# Crystals that contain gallium: search by minimum direct gap

The goal is to find, among 11 crystals that contain gallium, one with a minimum direct gap of 1.18 eV ± 0.06 eV. Each candidate is calculated with WC in SIESTA 5.4.2. The mean atomic mass of each candidate is already known:

```
candidate      structure  mean atomic mass (u)
Al2GaInSbAsP2         Pm                 62.14
GaAl3As4           P-43m                 56.29
GaIn3P4              R3m                 67.26
Ga2O3               R-3c                 37.49
GaAgO2          P6_3/mmc                 52.40
Ga2AsP              P3m1                 61.34
ScGa2InSe6            R3                 77.30
AlGaIn2O6          P-6m2                 42.23
GaN                 R-3m                 41.87
Sc3GaN4             Pmm2                 32.58
AlGa7As5P3            Cm                 61.41
```

In earlier results for crystals that contain gallium, the minimum direct gap is mostly smaller where the mean atomic mass is higher. The search relies on this within these crystals.

First, Al2GaInSbAsP2 is calculated, giving a minimum direct gap of 0.24 eV. The value falls short. AlGaIn2O6, with a lower mean atomic mass of 42.23 u, is tried next and gives 1.95 eV. From a linear estimate, the target lies at a mean atomic mass of about 51.20 u. Among the candidates left, GaAgO2 is closest with 52.40 u, giving 1.69 eV. Too high. The next candidate, AlGa7As5P3, has a higher mean atomic mass of 61.41 u and gives 0.87 eV. A linear estimate from the last two results points to a mean atomic mass near 58.00 u. The closest remaining candidate is GaAl3As4, at 56.29 u, with a result of 1.22 eV. This is the crystal the search was looking for.